It is to be found which of 12 crystals of space group C2 reaches a density of 4.271 g/cm³ to within 0.200 g/cm³. For this, r2SCAN calculations in VASP are run on one candidate at a time. The mean atomic mass of each candidate is already known and is listed below.

| candidate | mean atomic mass (u) |
|---|---|
| Zr2SiGe3 | 71.4 |
| YSc6GaN8 | 33.8 |
| SiS2 | 30.7 |
| Al3In5Te8 | 104.7 |
| Hf3Ti3Mo2N4 | 77.2 |
| CaCu2GeSe2S2 | 57.7 |
| W2Mo4Si3 | 92.9 |
| Al2GaIn5Te8 | 107.4 |
| Na2TaNbO6 | 41.6 |
| Zn3CuSiSn3P8 | 55.7 |
| Ge3Sn3N8 | 49.0 |
| YInSi2O7 | 33.8 |

Earlier results for crystals of space group C2 show that those with a higher mean atomic mass mostly have a higher density. This trend is used to guide the choice of candidates.

A first calculation was made for SiS2, giving 1.969 g/cm³.

Since the result was too low, CaCu2GeSe2S2 was chosen next for its higher mean atomic mass of 57.7 u. A value of 4.342 g/cm³ was obtained.

This crystal is therefore taken to be the one sought, and the search is concluded after two runs.